Sc2AlInN4 (Pmmm): pressure required for a given lattice parameter c

The aim was to find the pressure at which the lattice parameter c of Sc2AlInN4 (Pmmm) reached 6.2331 Å, within 0.0080 Å. This was determined by calculations with PBEsol in Quantum ESPRESSO. At no setting other than 0, 5, 10, 15 and 20 GPa was a run possible.

The first run, at 0 GPa, gave 6.2730 Å. It was known that pressure usually shortens the lattice parameters. As the value was too high, 10 GPa was chosen next, and it gave 6.1870 Å.

A straight line through the last two runs reached the target at about 4.6 GPa. The nearest available setting, 5 GPa, gave 6.2279 Å. With this value inside the tolerance, the search was complete after three runs.

The runs were entered in the following table in the order in which they were performed.

```
pressure (GPa)   c (Å)
0               6.2730
10              6.1870
5               6.2279
```